A wanted ionisation energy among films with (11-20) faces that contain nitrogen: work so far

Among 9 films with (11-20) faces that contain nitrogen, I am looking for one with an ionisation energy of 4.29 eV, within 0.09 eV. I calculate the ionisation energy one candidate at a time with r2SCAN+rVV10 in the unnamed code. The table below gives the band gap of each candidate, as known from earlier calculations.

```
candidate         crystal structure                    film  band gap (eV)
ZrZnN2(11-20)                  P3m1                   4.9 Å            2.0
Al2PN(11-20)                   P3m1                   5.2 Å            1.8
LaY4N5(11-20)                  R-3m                   7.0 Å            1.1
YScIn2N4(11-20)                   –   7 Å, Y at the surface            1.5
ZnMoN2(11-20)              P6_3/mmc                   5.8 Å            0.2
Al3GaP2N2(11-20)               P3m1                   3.5 Å            3.0
ScInN2(11-20)                     –  7 Å, Sc at the surface            1.7
Y2ScGaN4(11-20)                 R3m                   8.2 Å            1.0
MgCN2(11-20)               P6_3/mmc                   4.9 Å            3.2
```

Earlier results for films with (11-20) faces that contain nitrogen show that those with a larger band gap mostly have a higher ionisation energy, and I used this to guide my choice. The first candidate is LaY4N5(11-20), with an ionisation energy of 2.84 eV. Since the result is too low, I moved to ZrZnN2(11-20), whose band gap is larger at 2.0 eV. The result is 4.32 eV. With this result, I have found the crystal I was looking for, after two runs.